**The elastic constant C44 of ZrSiO4 (I4_1/amd) as a function of pressure**

We ask at which pressure the elastic constant C44 of ZrSiO4 (I4_1/amd) reaches 114.20 GPa, within 0.50 GPa. PBEsol calculations in VASP answer this. Calculations are available only at 0, 5, 10 and 20 GPa.

The first run, at 5 GPa, gives 107.36 GPa. This is too low. One run does not show which way to go. A second run at 10 GPa gives 111.43 GPa. The value moved the right way but not far enough. Going on to 20 GPa gives 114.13 GPa. The result lies within the tolerance. The search ends after three runs.